Among 14 crystals of space group I4/mmm, we look for one with a basal-plane lattice thermal conductivity at 300 K of 31.74 W/(m K), within 1.00 W/(m K). Each candidate is calculated in turn, using PBEsol in VASP 6.6.1. We already have the Debye temperature for each candidate from previous calculations:

\begin{tabular}{lr}
\hline
candidate & elastic Debye temperature (K) \\
\hline
Mg4ZnO5 & 804 \\
Mg6ZnO7 & 837 \\
Rb2HgO2 & 172 \\
K2HgO2 & 216 \\
K2MgF4 & 421 \\
Sc2InN3 & 690 \\
Cs2HgO2 & 140 \\
BaCu2S2 & 307 \\
Al2GaN3 & 972 \\
Li6SeS2 & 496 \\
Na6SeS2 & 325 \\
K6SeS2 & 221 \\
Bi2SeO2 & 241 \\
Zr2N2O & 389 \\
\hline
\end{tabular}

We choose with a rule drawn from earlier results for crystals of space group I4/mmm: a higher Debye temperature mostly means a higher basal-plane lattice thermal conductivity at 300 K.

The first candidate is K6SeS2, with a basal-plane lattice thermal conductivity at 300 K of 2.42 W/(m K). To bring the value up, we pick Al2GaN3, whose Debye temperature of 972 K is higher. This yields 31.38 W/(m K). So this crystal is the answer, matching 31.74 W/(m K) closely enough.